# Searching among crystals that contain molybdenum for a given formation energy

The search concerns 9 crystals that contain molybdenum. The aim is to find one with a formation energy of -0.64 eV/atom ± 0.02 eV/atom, calculating the candidates one at a time with PBE+D3(BJ) in VASP 6.6.1.

Earlier calculations give the volume per atom for every candidate. The values are as follows.

| candidate | structure | volume per atom (Å³) |
|---|---|---|
| NbMoTe2Se2 | P3m1 | 22.5 |
| ReWMo2S8 | Pmm2 | 17.2 |
| NbMoTe2Se2 | Pm | 22.9 |
| W3MoSe7S | P3m1 | 19.5 |
| MoSe2 | P6_3/mmc | 19.7 |
| Mo2SeS3 | Pmc2_1 | 17.9 |
| VMo3S8 | Pmm2 | 17.0 |
| MoSe2 | P2_1/m | 20.1 |
| NbMoS4 | P-6m2 | 17.9 |

Previous results for crystals that contain molybdenum relate the two properties. Those with a larger volume per atom mostly have a higher formation energy, and this directs the choice.

The calculation for VMo3S8, the first candidate, yields -1.00 eV/atom. The value lies below the target. Next comes MoSe2 (P2_1/m), which has a larger volume per atom, namely 20.1 Å³, and gives -0.56 eV/atom. By a linear estimate from the last two results, the target corresponds to a volume per atom near 19.5 Å³. W3MoSe7S, with 19.5 Å³, is the closest remaining candidate and gives -0.63 eV/atom. The search is complete. This crystal is the one that was looked for.